# Screening crystals that contain lithium for a target effective hole mass

Using vdW-DF-cx in SIESTA, candidates from 11 crystals that contain lithium are calculated one after another to find an effective hole mass of 1.01 mₑ, within 0.07 mₑ. The table below lists the band gap for each candidate, taken from earlier calculations.

\begin{tabular}{lrr}
\hline
candidate & structure & band gap (eV) \\
\hline
Li5SbO5 & C2/m & 2.45 \\
Na3LiH4 & Pm-3m & 3.56 \\
NaLiTaNbO6 & R3 & 3.02 \\
LiAsBr4 & C2/m & 1.89 \\
Li2ZrWO6 & R3 & 3.08 \\
NaLi2P & Heusler & 1.45 \\
Li4SiPCN3 & Amm2 & 1.15 \\
LiNbO2 & P6\_3/mmc & 1.65 \\
Li4AgI5 & I4/mmm & 1.52 \\
Li3P & P6\_3/mmc & 0.75 \\
LiTiAlPd & F-43m & 0.78 \\
\hline
\end{tabular}

Earlier results for crystals that contain lithium show that those with a larger band gap mostly have a larger effective hole mass, and this guides the choice.

The first candidate is NaLiTaNbO6, with an effective hole mass of 2.31 mₑ. Since the result is above the target, the next candidate has a smaller band gap. The choice is Li4SiPCN3 (1.15 eV), which gives 0.88 mₑ. Drawing a straight line through the two latest results gives a band gap of about 1.32 eV. Among the remaining crystals, NaLi2P (1.45 eV) is nearest, with a result of 0.37 mₑ. This does not follow the rule of thumb: NaLi2P lies further from the target than before, so more than the band gap is involved. The search continues. With the result too low, Li5SbO5 is chosen for its larger band gap of 2.45 eV. It yields 1.60 mₑ. The last two results, joined by a straight line, point to a band gap near 1.97 eV. Next is LiAsBr4, whose band gap of 1.89 eV is closest, and it gives 0.95 mₑ. The target of 1.01 mₑ is met by LiAsBr4, at 0.95 mₑ, after five runs.